For Hf3TiN2 (Amm2), the strain along [001] under uniaxial stress is varied until the density is within 0.010 g/cm³ of 11.562 g/cm³. All runs use PET-OMat-S in UPET. Runs exist for -1.2, 0, +1.2 and +2.4 % only. Other settings are not covered.

The first run, at 0 %, gives 11.479 g/cm³.

−1.2 % is chosen next. The value so far is too low, and stretching a crystal usually lowers its density. The run with −1.2 % gives 11.565 g/cm³.

This is within the tolerance, and the search ends.

Interpolating between the calculated points gives about −1.16 % for exactly 11.562 g/cm³.